Goal: a maximum zone-centre phonon frequency without LO shift of 65 cm⁻¹, within 8 cm⁻¹, among 9 crystals that contain potassium. One candidate per run, calculated with PET-MAD-S 1.6 in UPET 0.3.1. Known mean atomic mass for all candidates:

```json
[
  {"candidate": "K6NCl3", "structure": "Fm-3m", "mean atomic mass (u)": 35.49},
  {"candidate": "KSnI3", "structure": "cubic perovskite", "mean atomic mass (u)": 107.70},
  {"candidate": "KCdSb", "structure": "P4/nmm", "mean atomic mass (u)": 91.09},
  {"candidate": "KCaI3", "structure": "P4/mbm", "mean atomic mass (u)": 91.98},
  {"candidate": "K2SnPbH6", "structure": "P4/mmm", "mean atomic mass (u)": 41.02},
  {"candidate": "K2ClF", "structure": "P4/mmm", "mean atomic mass (u)": 33.16},
  {"candidate": "K2AgI3", "structure": "P-3m1", "mean atomic mass (u)": 94.46},
  {"candidate": "KNaAgI3", "structure": "Pmm2", "mean atomic mass (u)": 91.78},
  {"candidate": "K5ICl4", "structure": "P4/mmm", "mean atomic mass (u)": 46.42}
]
```

Earlier results for crystals that contain potassium indicate that those with a higher mean atomic mass mostly have a lower maximum zone-centre phonon frequency without LO shift, and the search uses this. First, K2SnPbH6 is calculated. Its maximum zone-centre phonon frequency without LO shift is 960 cm⁻¹. Since the value is too high, the next candidate is KSnI3, whose mean atomic mass is higher (107.70 u). Result: 63 cm⁻¹. The crystal therefore meets the target 65 cm⁻¹, which completes the search.